**Search among crystals that contain germanium for a given mean nearest-neighbour distance**

Goal: find which of 8 crystals that contain germanium has a mean nearest-neighbour distance of 2.36 Å, within 0.02 Å. The mean nearest-neighbour distance is calculated for one candidate at a time with GFN1-xTB in tblite. The mean atomic mass is already known for every candidate and is listed below.

```
candidate   structure  mean atomic mass (u)
Ge11C              Cm                  67.6
Si4GePbN8         R3m                  36.0
Si3Ge4Sn2C        R3m                  62.4
SiGe8Sn3         P31m                  80.4
Si5Ge2Sn          R3m                  50.5
Si10GeSn4C         Pm                  52.5
Si3Ge5Sn4          Cm                  76.9
HfSi4GeN8       F-43m                  34.0
```

Earlier results for crystals that contain germanium show that those with a higher mean atomic mass mostly have a larger mean nearest-neighbour distance. This guides the choice.

A first calculation for HfSi4GeN8 gives 1.93 Å. To raise the result, the next crystal has a higher mean atomic mass: Ge11C, at 67.6 u. Its calculation gives 2.36 Å. That matches the target of 2.36 Å within the tolerance. Search done after two runs.